**Biaxial strain in the (001) plane as a control on the mean nearest-neighbour distance of SnBr2 (Pnma)**

The question here concerns SnBr2 (Pnma): for what biaxial strain in the (001) plane is its mean nearest-neighbour distance equal to 2.873 Å, within 0.001 Å? I address it with rev-vdW-DF2, as implemented in VASP. Calculations are available only at the following settings: -3.6, -2.4, -1.2 and 0 %.

At 0 %, the starting point, the result is 2.869 Å. I began at one end of the range of settings, and the result there was too low. All remaining candidates lie on the opposite side, so the second run uses -1.2 %. It gives 2.873 Å. The result falls within the tolerance, and two runs were enough to reach it.